We look for a band gap of 2.7 eV, within 0.1 eV, among 16 crystals that contain oxygen. Each candidate is calculated in turn with r2SCAN+rVV10 in VASP. Structural relaxation was done first, with HSE06, and the calculations here were run on the resulting structures.

We already have the mean atomic mass for all candidates, as listed here.

```
candidate                  mean atomic mass (u)
LaScAu2O4 (C2/m)                          80.23
ScTaPb2O6 (P2_1/c)                        73.63
LaGaAu2O4 (C2/m)                          83.32
AlGaO3 (R3c)                              28.94
BaMoO4 (I4_1/a)                           49.55
Sr3PbO4 (Pm-3m)                           66.76
Zr3SnO8 (Immm)                            43.36
SnO2 (rutile)                             50.24
RuPb2BiO6 (Fm-3m)                         82.04
LaLu3Al4O12 (Im-3m)                       48.19
LuBiO4 (I4_1/a)                           74.66
Ta2O5 (Cmmm)                              63.13
ScTaPb2O6 (Fm-3m)                         73.63
TaBiO4 (I4_1/amd)                         75.65
TaVBi2O8 (I-4m2)                          64.82
LuAlO3 (cubic perovskite)                 49.99
```

Among crystals that contain oxygen, a higher mean atomic mass has mostly gone with a smaller band gap in earlier results. The search uses this to pick candidates. The first candidate is ScTaPb2O6 (P2_1/c), with a band gap of 3.0 eV. Above the target. Next is TaBiO4, with a mean atomic mass of 75.65 u, which is higher. The calculation gives 3.3 eV. For TaBiO4 the value went the wrong way. This shows that mean atomic mass is only a rough guide, and the search continues. Since the value lies above the target, we take LaGaAu2O4, whose mean atomic mass is higher at 83.32 u. Its result is 1.3 eV. Through the last two results a straight line suggests a mean atomic mass near 77.95 u. LaScAu2O4, at 80.23 u, is the nearest of the remaining candidates and gives 2.6 eV. So this crystal meets the target 2.7 eV, and no further candidates need to be checked.